# Finding the thickness of a hydrogen-capped film with (10-10) faces that gives Ge (P6_3/mmc) the wanted ionisation energy

Task: find the thickness of a hydrogen-capped film with (10-10) faces at which the ionisation energy of Ge (P6_3/mmc) reaches 4.75 eV, within 0.03 eV. Each trial is a PBEsol calculation in GPAW. For this exercise, the available settings are limited to 3.5, 6.9, 10.4 and 13.8 Å.

We start at 13.8 Å and obtain 4.16 eV.

Since the starting setting was an extreme one and its result came out too low, the search can only move in one direction. Trying 10.4 Å gives 4.24 eV.

The last step went the right way but not far enough, so the next run is at 6.9 Å. It gives 4.41 eV.

Further along the same way, at 3.5 Å, the result is 4.77 eV.

Since this is within the tolerance, no further runs are needed. In total the search took four runs.